The target is a static permittivity of 69.6, within 0.9, among 14 crystals that contain tungsten. Calculations with PBEsol in VASP were done for one candidate at a time.

The band gap of each candidate is already known from earlier calculations and is listed in the table below.

| candidate | band gap (eV) |
|---|---|
| WSO6 (P4mm) | 1.3 |
| ZrW2O8 (C2/m) | 2.9 |
| Mg6WTeO12 (R-3) | 3.3 |
| Li2WO4 (spinel) | 4.7 |
| MgZnW2O8 (P2) | 3.1 |
| Ag2WO4 (spinel) | 1.4 |
| BaW2PbO8 (I-4) | 3.6 |
| SrW2PbO8 (I-4) | 3.4 |
| Na2WSnO6 (R-3) | 2.9 |
| BaWO4 (I4_1/a) | 4.6 |
| Ca2WMoO8 (I-4) | 3.6 |
| Ba2MgWO6 (Fm-3m) | 2.9 |
| Ba2WTeO8 (I-4) | 3.0 |
| Al6WO12 (R-3) | 3.1 |

Previous results indicate that, for crystals that contain tungsten, those with a larger band gap tend to have a lower static permittivity. I used this to select the candidates.

The calculation for Ag2WO4, the first candidate, gives 10.3. The value is below the target, so the next candidate has a smaller band gap. This is WSO6 (1.3 eV), which gives 69.8. This is close enough to 69.6 to meet the tolerance, so this crystal is the one that was wanted.